## Which of the crystals of three elements reaches the wanted Young's modulus?

Which of 14 crystals of three elements has a Young's modulus of 68.1 GPa, within 10.0 GPa? We calculate the Young's modulus one candidate at a time with PET-OMAD-S in UPET. For each candidate, the mean nearest-neighbour distance is already known from earlier calculations:

| candidate | mean nearest-neighbour distance (Å) |
|---|---|
| NaInS2 (I-42d) | 2.54 |
| Sc2TiB6 (R-3m) | 1.99 |
| Sc2GaC2 (I4/mmm) | 2.04 |
| Mg3ZnSe4 (P-43m) | 2.50 |
| LuGaSn (Imma) | 2.85 |
| SiGe2Pb (Pmn2_1) | 2.47 |
| NaPt2S3 (R-3m) | 2.44 |
| Li3GaIn (R3m) | 2.73 |
| NbFeSb (half-Heusler) | 2.55 |
| GaAlSb2 (R-3m) | 2.84 |
| CaCdF4 (P4/mmm) | 2.34 |
| Cs2BrCl (P-3m1) | 3.51 |
| ZrTiC2 (P-6m2) | 1.99 |
| Tl2BrCl (Fd-3m) | 3.20 |

For crystals of three elements, earlier results show that the Young's modulus mostly falls as the mean nearest-neighbour distance rises, with a larger mean nearest-neighbour distance giving a lower Young's modulus. This steers the search.

First we calculate Sc2GaC2 and obtain 232.8 GPa. Too high. We therefore turn to NbFeSb, whose mean nearest-neighbour distance is larger at 2.55 Å, and obtain 185.2 GPa. The last value lies above the target, so the next candidate needs a larger mean nearest-neighbour distance. We choose LuGaSn (2.85 Å), which gives 57.1 GPa. A linear estimate from the last two results suggests a mean nearest-neighbour distance of roughly 2.82 Å. The closest remaining candidate is GaAlSb2, with 2.84 Å, whose calculation yielded 51.5 GPa. The result for GaAlSb2 moves away from the target, against the rule of thumb, so mean nearest-neighbour distance does not decide everything. We continue the search. To bring the value up, we take Li3GaIn, a crystal with a smaller mean nearest-neighbour distance of 2.73 Å. The result is 61.4 GPa. The result identifies this crystal as the one sought, which completes the search.